Using PBEsol in ABINIT, I searched for the biaxial strain in the (001) plane at which RbI (CsCl type) has a density of 4.31 g/cm³, to within 0.01 g/cm³. The available runs cover -2, -1, 0, +1 and +2 % and nothing in between.

I start at 0 % and get 4.24 g/cm³. At this point the value was too low, and it is known that stretching a crystal usually lowers its density. Following that, I tried −2 %, which gave 4.38 g/cm³. From a straight line through the last two runs I expect the target near −1.0 %, so I go to −1 %, the closest available. The result is 4.31 g/cm³. That is within the tolerance, so I ended the search here after three runs.